You want to know which of 11 crystals of four elements comes to a density of 7.574 g/cm³, give or take 0.100 g/cm³. I work through them one at a time with PBEsol in VASP.

The table below lists the mean atomic mass of each candidate, which is already known.

```
candidate	structure	mean atomic mass (u)
W2SiGeO8	P3m1	49.70
Li3GaPbTe4	P-43m	89.79
Sc2Al2GaSb5	Imm2	82.24
LiCo2S2O2	Cm	31.56
LiCo2CuO4	C2/m	31.54
TaIr6SiGe	P-6	159.44
Al3In3P4N2	P3m1	48.11
RhWS2O2	Cmmm	63.81
NbAl2CoNi2	Amm2	53.86
Sn2Pb2TeSe3	I4/mmm	127.04
Li4Fe3CoSe8	R-3m	55.37
```

The choice follows a trend from earlier results for crystals of four elements: a higher mean atomic mass mostly comes with a higher density.

The first candidate is LiCo2S2O2, with a density of 4.490 g/cm³.

Since the result lies below the target, I pick RhWS2O2, whose mean atomic mass is higher at 63.81 u. It gives 7.543 g/cm³.

This lies within the tolerance, so the search ends with this crystal after two runs.